Among 14 crystals of space group Fm-3m, the one with a mean nearest-neighbour distance of 2.77 Å, within 0.03 Å, was sought by calculating one candidate after another with PET-MAD-S 1.6+D3(BJ) in UPET. The following table gives the known mean atomic mass of each candidate.

| candidate | mean atomic mass (u) |
|---|---|
| K2AgSbCl6 | 52.1 |
| Cs7KF8 | 70.1 |
| BiF3 | 66.5 |
| Cs2TeCl6 | 67.3 |
| Sr2CaWO6 | 49.5 |
| Cs2PdF6 | 54.0 |
| Sr2AlBiO6 | 50.7 |
| Cs2InAgF6 | 60.2 |
| K2TaNbO6 | 44.8 |
| Na2TaNbS6 | 51.2 |
| Cs2AgSbBr6 | 97.5 |
| Cs2PdBr6 | 94.6 |
| Rb2TeBr6 | 86.4 |
| Cs2PdI6 | 126.0 |

Earlier results for crystals of space group Fm-3m show that those with a higher mean atomic mass mostly have a larger mean nearest-neighbour distance, and this guided the choice of candidates. The first calculation, for Cs2PdF6, gives a mean nearest-neighbour distance of 2.20 Å. The value is too low, which points to a crystal with a higher mean atomic mass, and Cs2PdBr6, whose mean atomic mass is 94.6 u, yields 2.77 Å. That matches 2.77 Å within the tolerance, so this crystal is the one being looked for.